# Searching among point defects in crystals that contain tin for a set value of change in volume per atom

The question is which of 13 point defects in crystals that contain tin has a change in volume per atom of 3.07 %, within 0.20 %. The change in volume per atom is calculated one candidate at a time with r2SCAN+D3(BJ) in VASP. Earlier calculations provide one distance to the site's neighbours per candidate. The table lists these values.

| candidate | crystal structure | defect | mean distance to neighbours (Å) |
|---|---|---|---|
| TiSn2Se3S3 | P3m1 | 25% Bi | 2.7559 |
| HfSnSe4 | P-3m1 | As-doped, cell of 24 atoms | 2.7183 |
| GeSn | P-3m1 | 25% P | 2.5311 |
| ZrSnSe3S | P3m1 | Al-doped, cell of 24 atoms | 2.5839 |
| GeSnS4 | P3m1 | 6.25% Cl | 2.6562 |
| Sn4Se7S | Pm | I-doped, cell of 24 atoms | 3.0467 |
| HfSn4Se10 | P-3m1 | 8.33% Bi | 2.8394 |
| TaSnSe2S2 | Pm | Cl-doped, cell of 24 atoms | 2.7568 |
| PtSnSe3S | P3m1 | Br-doped, cell of 24 atoms | 2.8792 |
| Sn2SeS3 | P3m1 | 25% P | 2.6965 |
| PtSnSe2S2 | P3m1 | Bi-doped, cell of 36 atoms | 2.7171 |
| HfTaSnSe6 | P3m1 | Al-doped, cell of 36 atoms | 2.5607 |
| Sn2Te2SeS | P3m1 | 25% Bi | 2.9145 |

Among point defects in crystals that contain tin, a larger distance to the site's neighbours mostly goes with a larger change in volume per atom. The search uses this rule to choose the next candidate.

First, Cl-doped TaSnSe2S2 is calculated. The result is 0.19 %.

This is too low. A crystal with a larger distance to the site's neighbours is next: I-doped Sn4Se7S, with 3.0467 Å. It gives 3.16 %.

This crystal meets the requirement. The search ends after two runs.